At what biaxial strain in the (110) plane does GaCuSe2 (I-42d) reach a strain normal to the plane of -0.8 %, within 0.1 %? To find out, I run calculations with PBEsol in GPAW 26.7.0. The setup allows runs at -1.6, -0.8, +0.8 and +1.6 %, with no settings in between or beyond these.

At +1.6 % the result is -1.2 %. So far the result is too low. It is known that a crystal that is stretched in a plane usually gets thinner across it. That points to -0.8 % as the next setting, and it gives 0.7 %. Linearly, the last two runs point to about +1.09 %. The run at +0.8 %, as close as the settings allow, gives -0.6 %. Result: no suitable setting. +0.8 % and +1.6 % are adjacent, and the target of -0.8 % falls between their values, though neither is within the tolerance. Of the two, +0.8 % is closer, giving -0.6 %. Linear interpolation suggests the target would be met at about +1.07 %.